We want the pressure that brings the mean nearest-neighbour distance of CaTiO3 (cubic perovskite) to 2.0706 Å, give or take 0.0010 Å. Calculations with PBEsol, run in VASP, are used to find it. Only 0, 1.5, 3 and 6 GPa are on offer as run settings.

Starting at 0 GPa, the result is 2.0814 Å.

Because pressure usually brings the atoms closer together, and the current value is too high, 3 GPa is the setting to try next. It gives 2.0708 Å. That is near enough to 2.0706 Å. Search finished after two runs.